Which of 11 films with (001) faces that contain oxygen has an electron affinity of 4.480 eV, within 0.100 eV? The electron affinity is computed one candidate at a time with PBE in SIESTA. All structures had been relaxed with PBEsol before these runs.

The band gap of every candidate is already known from previous calculations:

| candidate | crystal structure | film | band gap (eV) |
|---|---|---|---|
| ZnWO4(001) | – | 7 Å, O at the surface | 2.21 |
| WPbO4(001) | I4_1/a | 8.9 Å | 2.96 |
| AgO(001) | I4_1/a | 11.5 Å | 0.25 |
| TiGeO4(001) | P-42_1m | 11.8 Å | 1.51 |
| Al4GeO8(001) | C2/m | 7.6 Å | 1.79 |
| ZnSnO3(001) | C2/m | 22.6 Å | 1.70 |
| LaScO3(001) | Pnma | 5.6 Å | 3.47 |
| SnSO(001) | P2_13 | 8.6 Å | 0.71 |
| BaLa2ZrO6(001) | P2_1/c | 6.0 Å | 3.01 |
| AlHO2(001) | Pa-3 | 4.8 Å | 4.44 |
| NaVO3(001) | C2/c | 11.1 Å | 3.00 |

Among films with (001) faces that contain oxygen, those with a larger band gap have mostly had a smaller electron affinity in earlier results. That guides which candidate to try.

I started with BaLa2ZrO6(001). Its electron affinity comes out as 1.340 eV.

Fell short. Next, AgO(001), whose band gap is smaller at 0.25 eV, gives 5.536 eV.

By a linear estimate the target needs a band gap of about 0.94 eV. I ran SnSO(001) (0.71 eV), the nearest remaining, and got 5.173 eV.

Joining the last two results by a straight line, the target falls at a band gap of about 1.59 eV. Next is TiGeO4(001), at 1.51 eV: 4.017 eV.

Result: nothing found. To reach 4.480 eV, the crystal would need a band gap in the range 0.71 eV to 1.51 eV, judging by the runs so far and the search rule. None of the candidates not yet tried lies there. The closest was TiGeO4(001), with 4.017 eV.